Calculations with rev-vdW-DF2 in CP2K were run to find the share of Hf replaced by Ti that brought the volume per atom of HfS2 (CdI2 type) to 21.4 Å³ within 0.1 Å³. The available runs covered 0, 25, 50, 75 and 100 %, and nothing in between or beyond.

The first run, at 50 %, gave 20.1 Å³. Too low. A further run at 100 % was made to establish the direction and returned 18.6 Å³. A linear estimate from the last two results put the target at about 7 %. The run was made at 0 %, the closest setting, and gave 21.5 Å³. The tolerance was met, and the search ended here.